One candidate at a time, calculations with vdW-DF-cx in SIESTA determine the maximum zone-centre phonon frequency without LO shift until one of 9 crystals that contain sulfur gives 325 cm⁻¹ within 7 cm⁻¹. Each candidate comes with a known mean atomic mass, given below.

| candidate | structure | mean atomic mass (u) |
|---|---|---|
| ScInGeS | P3m1 | 66.1 |
| ScInCS | P3m1 | 51.0 |
| ScInSiS | P3m1 | 55.0 |
| Cd2HgSeS2 | P3m1 | 94.8 |
| MoTeS | R3m | 85.2 |
| ZnPbSeS | R3m | 95.9 |
| CrWSe2S2 | P3m1 | 76.3 |
| ZnCdSeS | P3m1 | 72.2 |
| GaInS2 | R3m | 62.2 |

For crystals that contain sulfur, earlier results link a higher mean atomic mass to a lower maximum zone-centre phonon frequency without LO shift in most cases. The choice of the next candidate follows this trend.

ScInGeS comes first and gives 277 cm⁻¹.

Since the value lies below the target, the search picks GaInS2, whose mean atomic mass of 62.2 u is lower. It gives 327 cm⁻¹.

This crystal is the one the search looks for, so the search stops here.